## Adjusting the volume per atom of Zn2GeSnO6 (R3) by pressure

Calculations with PBE in VASP are carried out at several settings of pressure in order to determine where the volume per atom of Zn2GeSnO6 (R3) reaches 10.402 Å³, within 0.050 Å³. Runs can be carried out at 0, 4, 8, 12 and 16 GPa only.

Starting at 0 GPa, the value obtained is 11.135 Å³.

The present value is too high. As pressure lowers the volume per atom, the appropriate next setting is 4 GPa. The calculation at this setting gives 10.844 Å³.

Moving in the same direction as before, the next run is made at 8 GPa. It gives 10.598 Å³.

A straight line through the last two runs reaches the target at about 11.2 GPa. The nearest available setting is 12 GPa, which gives 10.381 Å³.

The result matches the target within the tolerance, and the workflow stops after four runs.

The following table records every run described above, in the order of execution.

| pressure (GPa) | volume per atom (Å³) |
|---|---|
| 0 | 11.135 |
| 4 | 10.844 |
| 8 | 10.598 |
| 12 | 10.381 |